The question here is at which shear strain between [110] and [001] the minimum direct gap of Ca3PCl3 (Pm-3m) reaches 2.06 eV, within 0.01 eV. I answered it with PBE calculations in CP2K. Results can be computed for 0, +1.2, +2.4 and +3.6 %, but not for any other setting.

The first calculation is at 0 %. The result is 2.10 eV. A value above the target at the end of the range leaves only one direction open. The run with +2.4 % comes next and gives 2.02 eV. I drew a straight line through the last two results. It meets the target at about +1.2 %. The nearest setting is +1.2 %, which gives 2.07 eV. This value is close enough to 2.06 eV. No further runs are needed.